Target: estimated Vickers hardness of 4 GPa (tolerance 1 GPa). Candidates: 8 crystals of space group Cmc2_1. Method: PET-MAD-S 1.6, UPET, one candidate per run. Table: volume per atom per candidate, from earlier calculations.

```
candidate  volume per atom (Å³)
SiGe3Sn2                  26.07
Si3GeC2                   12.95
Si2Ge3Sn                  23.53
Si3Ge2C                   16.75
GeSn3C2                   19.47
Ga3As2N                   18.15
In3As2P                   27.49
Ga2BP3                    16.90
```

Among crystals of space group Cmc2_1, a larger volume per atom has mostly gone with a lower estimated Vickers hardness in earlier results, and the search uses this.

The first candidate is GeSn3C2. Its estimated Vickers hardness is 8 GPa. The result exceeds the target. The next choice, Si2Ge3Sn, has a larger volume per atom of 23.53 Å³ and gives 7 GPa. Since the value is above the target, In3As2P is chosen for its larger volume per atom (27.49 Å³). Result: 4 GPa. The result matches 4 GPa, so this crystal is the one sought. The search ends after three runs.